Screening crystals of four elements for a target effective hole mass

Which of the 13 crystals of four elements reaches an effective hole mass of 0.45 mₑ, within 0.10 mₑ? We answer this by calculating candidates one at a time with mBJ in VASP. Before these calculations, the structures had already been relaxed with PBEsol.

Below are the values of minimum direct gap for all candidates, as obtained in earlier calculations.

```
candidate    structure  minimum direct gap (eV)
Li2InBiS4         C2/m                      2.6
YGaIn2N4           I-4                      2.3
NaLiBi2Se4        P4mm                      0.5
GaAgSeS             Cc                      1.8
YScBi2O6            R3                      3.4
Al2GaSb2P         P3m1                      0.8
Lu8Te3SO8       P4/mmm                      2.7
Cd3Hg3SeS5          Cm                      1.2
AlGaIn2O6        P-6m2                      4.2
Mg6Cd2Se3S5       P3m1                      2.7
Sr2HfSnS6        P-3m1                      1.6
ZnSi2GeO6           R3                      5.4
Cd2SeSO8          Amm2                      5.3
```

We let earlier results guide the search. For crystals of four elements, those with a larger minimum direct gap have mostly shown a larger effective hole mass.

1. For the first candidate, GaAgSeS, the result is 0.58 mₑ.
2. That is too high, so the next candidate should have a smaller minimum direct gap. We chose Cd3Hg3SeS5, whose minimum direct gap is 1.2 eV, and it gives 0.39 mₑ.

With this value inside the tolerance, the search is complete and this crystal is the answer.